The question is at which thickness of a film with (11-20) faces the minimum direct gap of ZnTe (wurtzite) comes to 2.13 eV to within 0.02 eV. It is answered by calculations with PBEsol in VASP 6.6.1. Only the settings 6.4, 8.6, 10.7 and 12.8 Å are available for the calculations.

First setting: 12.8 Å. Result: 1.83 eV. Since the result at the extreme setting was already too low, the search continues on the one remaining side with 10.7 Å, which gives 1.95 eV. The change was in the right sense but too small. A run further along, at 8.6 Å, yields 2.12 eV. This meets the target of 2.13 eV within the tolerance, and the search stops here.

The runs described above are listed below in the order in which they were carried out.

| thickness (Å) | minimum direct gap (eV) |
|---|---|
| 12.8 | 1.83 |
| 10.7 | 1.95 |
| 8.6 | 2.12 |